Identifying a crystal with a prescribed density among crystals of three elements

This section searches 9 crystals of three elements for one whose density equals 7.674 g/cm³, allowing a deviation of 0.200 g/cm³. Each candidate is calculated separately in CP2K with LDA.

The mean atomic mass of each candidate is already known and is listed in the following table.

```
candidate	structure	mean atomic mass (u)
CoNiSi4	R-3m	38
GeBi2Se4	R-3m	115
Zn4SO3	P-43m	43
Ti2InAg	P4mm	80
Si7Ge3Sn2	Cm	54
Si3Ge12Sn	Pm	67
K7NaS4	P-43m	35
Sb4Te3Se3	C2/m	111
Al2PN	P3m1	25
```

In selecting candidates, use is made of the observation, based on earlier results for crystals of three elements, that a higher mean atomic mass is mostly associated with a higher density. Starting with K7NaS4, the calculated density is 1.956 g/cm³. This value is too low, so a crystal with a higher mean atomic mass is considered next: GeBi2Se4, whose mean atomic mass is 115 u. It gives 7.872 g/cm³. The result matches the target of 7.674 g/cm³ within the tolerance, so this crystal is identified as the one sought.